Which biaxial strain in the (0001) plane gives Mg2AsCl (P3m1) a strain normal to the plane of -0.955 %, to within 0.100 %? Calculations with PBEsol in VASP are used to find out. Consider only -2.4, -1.2, +1.2 and +2.4 %, since runs at any other setting are not possible here.

A first calculation at -1.2 % gives 0.639 %. The value so far is too high. Since a crystal that is stretched in a plane usually gets thinner across it, the next setting is +2.4 %. It gives -1.246 %.

The target is bracketed by -1.2 % and +2.4 %. At +1.2 %, inside this interval, the calculation gives -0.626 %. The search ends without a setting that meets the target -0.955 %. The results for the neighbouring settings +1.2 % and +2.4 % bracket it, yet both lie outside the tolerance. Setting +2.4 % comes closest, with -1.246 %. By linear interpolation, the target would be reached at about +1.8 %.